**Searching crystals of space group Pn-3m for a target maximum zone-centre phonon frequency without LO shift**

The aim is to find, among 8 crystals of space group Pn-3m, a crystal whose maximum zone-centre phonon frequency without LO shift comes to 553.96 cm⁻¹ within 20.00 cm⁻¹. The maximum zone-centre phonon frequency without LO shift of one candidate at a time is calculated with PET-OMAD-S in UPET 0.3.1.

Before any calculation of the target property, the mean atomic mass of every candidate was already available, as listed below.

| candidate | mean atomic mass (u) |
|---|---|
| Cu2O | 48 |
| Na2O | 21 |
| Li2O | 10 |
| Mg3Bi2 | 98 |
| Hg3As2 | 150 |
| Cd3Sb2 | 116 |
| Ag2O | 77 |
| In2O | 82 |

In earlier results for crystals of space group Pn-3m, a lower maximum zone-centre phonon frequency without LO shift mostly appears together with a higher mean atomic mass, and the search used this relation to decide which candidates to calculate.

For In2O, the first crystal tried, the result is 326.12 cm⁻¹. Since the value lies below the target, the search moves to a lower mean atomic mass and takes Cu2O (48 u), which yields 651.51 cm⁻¹. Since the value lies above the target, the search moves to a higher mean atomic mass and takes Ag2O (77 u), which yields 561.19 cm⁻¹. This crystal is the one that was looked for, and the search stopped here.